For W2Mo2Te5Se3 (Pm), we look for the biaxial strain in the (001) plane at which the in-plane stress equals 2.763 GPa within 0.300 GPa. Each run uses r2SCAN+D3(BJ) in VASP 6.6.1. The setting must come from the list -1.5, -0.75, +0.75 and +1.5 %, as these are the only values at which a run is possible.

We begin at −0.75 % and obtain −1.374 GPa. So far the value is too low. Given that more stretching needs more tensile stress, the search turns to +0.75 %, where the calculation yields 1.319 GPa. From a linear estimate through the last two points, the target lies at about +1.55 %. At +1.5 %, the closest available setting, the calculation gives 2.606 GPa. The result is close enough to the target of 2.763 GPa, so no further run is needed.